The aim is to locate the biaxial strain in the (100) plane for which GaAl3N4 (I-42m) has a mean nearest-neighbour distance of 1.886 Å, accurate to 0.002 Å, and SevenNet calculations at the SevenNet-0+D3(BJ) level serve this purpose. It should be kept in mind that the available settings are limited to -4.5, -3, -1.5 and 0 %.

The opening run is made at 0 % and returns 1.898 Å.
The result so far was too high, and since stretching a crystal usually moves its atoms apart, the next run used -1.5 %, which gave 1.891 Å.
Linear estimation from the two most recent results places the target near -2.6 %. The closest setting on offer is -3 %, where the result is 1.883 Å.
No available setting satisfies the target of 1.886 Å. The results for the adjacent settings -3 % and -1.5 % lie on either side of it without coming within the tolerance, and the nearer of them, -3 %, gives 1.883 Å. Interpolating linearly between the two suggests that the target would be reached at about -2.4 %.

All of the runs mentioned in this section appear in the table below, listed in the order they were performed.

| strain (%) | mean nearest-neighbour distance (Å) |
|---|---|
| 0 | 1.898 |
| -1.5 | 1.891 |
| -3 | 1.883 |